Out of 14 films that contain phosphorus, which one has a surface energy of 0.88 J/m² within 0.02 J/m²? Candidates are calculated one at a time with SevenNet-l3i5+D3(BJ) in SevenNet to answer this.

Earlier calculations already give the mean nearest-neighbour distance for every candidate, as listed here:

```json
[
  {"candidate": "AlGaBP3(010)", "crystal structure": "Imm2", "film": "7.2 Å", "mean nearest-neighbour distance (Å)": 2.14},
  {"candidate": "Al2In3As3P2(11-20)", "crystal structure": "R3m", "film": "6.2 Å", "mean nearest-neighbour distance (Å)": 2.47},
  {"candidate": "GaInAsP(11-20)", "crystal structure": "R3m", "film": "8.3 Å", "mean nearest-neighbour distance (Å)": 2.42},
  {"candidate": "AlIn2AsP2(010)", "crystal structure": "Cm", "film": "10.3 Å", "mean nearest-neighbour distance (Å)": 2.44},
  {"candidate": "AlInAsP(010)", "crystal structure": "Cc", "film": "4.1 Å", "mean nearest-neighbour distance (Å)": 2.41},
  {"candidate": "NaZnP(100)", "crystal structure": "P4/nmm", "film": "12.0 Å", "mean nearest-neighbour distance (Å)": 2.59},
  {"candidate": "Os2P2NCl(010)", "crystal structure": "Pc", "film": "5.6 Å", "mean nearest-neighbour distance (Å)": 2.04},
  {"candidate": "Ba2PCl(11-20)", "crystal structure": "R-3m", "film": "4.6 Å", "mean nearest-neighbour distance (Å)": 3.04},
  {"candidate": "SrCd2P2(0001)", "crystal structure": "P-3m1", "film": "7.3 Å", "mean nearest-neighbour distance (Å)": 2.69},
  {"candidate": "AlGa3As2P2(010)", "crystal structure": "Cm", "film": "9.8 Å", "mean nearest-neighbour distance (Å)": 2.36},
  {"candidate": "GaAlP2(11-20)", "crystal structure": "R3m", "film": "5.8 Å", "mean nearest-neighbour distance (Å)": 2.34},
  {"candidate": "GaP(10-10)", "crystal structure": "wurtzite", "film": "9.9 Å", "mean nearest-neighbour distance (Å)": 2.32},
  {"candidate": "LiBeP(100)", "crystal structure": "P4/nmm", "film": "3.6 Å", "mean nearest-neighbour distance (Å)": 2.21},
  {"candidate": "ZnP2O6(001)", "crystal structure": "C2/c", "film": "9.5 Å", "mean nearest-neighbour distance (Å)": 1.57}
]
```

In earlier results for films that contain phosphorus, those with a larger mean nearest-neighbour distance have mostly had a lower surface energy, and this guides the choice here.

The search begins with GaInAsP(11-20), for which the surface energy is 0.80 J/m².

The value falls short, so the next choice is GaP(10-10), whose mean nearest-neighbour distance of 2.32 Å is smaller. Its result is 0.88 J/m².

This crystal fits the requirement, so no further candidates need to be checked.